### Screening of crystals that contain gallium by band gap

Which of 10 crystals that contain gallium has a band gap of 1.793 eV, within 0.020 eV? Candidates were calculated one at a time with PBE in CP2K. The crystal structures had been relaxed with PBEsol beforehand. For all candidates the mean atomic mass was known in advance:

| candidate | mean atomic mass (u) |
|---|---|
| GaIn4AsP4 (Cm) | 72.78 |
| Sc4AlGaN6 (P4/mmm) | 30.05 |
| AlGaIn2Se6 (R3) | 80.02 |
| GaIn4Sb2P3 (R3m) | 86.54 |
| Ga2FeO4 (spinel) | 37.04 |
| Ga2In3Sb3As2 (Cm) | 99.90 |
| Al2Ga3In3As8 (Pm) | 75.44 |
| AlGaIn2S6 (P-6m2) | 51.87 |
| GaAlN2 (Pm) | 31.18 |
| YScGaN3 (Cmmm) | 40.93 |

The candidates were ordered using earlier results for crystals that contain gallium: in those, a higher mean atomic mass mostly meant a smaller band gap. First, AlGaIn2Se6 was calculated: 0.000 eV. The result was too low. Next came GaAlN2, with a lower mean atomic mass of 31.18 u, which gave 1.799 eV. Its result matched 1.793 eV within the tolerance, which made it the crystal looked for.